# Finding the share of Sb replaced by P that gives Ga3Sb2As (Cmc2_1) a target volume per atom

The aim here is to find the share of Sb replaced by P at which Ga3Sb2As (Cmc2_1) has a volume per atom of 21.7 Å³, within 0.3 Å³, using PBEsol calculations in the unnamed plane-wave code. Only the settings 0, 25, 50, 75 and 100 % are available for runs in this workflow.

We start at 50 %, which gives 23.5 Å³. Too high. A single run cannot indicate the direction of change, so we try 25 % next, which gives 25.0 Å³. A straight line through the last two runs reaches the target at about 80 %. The nearest available setting is 75 %, which gives 22.2 Å³. This moves towards the target without reaching it. Continuing in the same direction, 100 % gives 20.9 Å³. No setting meets the tolerance. The target of 21.7 Å³ lies between the results for the neighbouring settings 75 % and 100 %, but neither is close enough. The nearer is 75 %, at 22.2 Å³. A straight line between the two results reaches the target at about 85 %.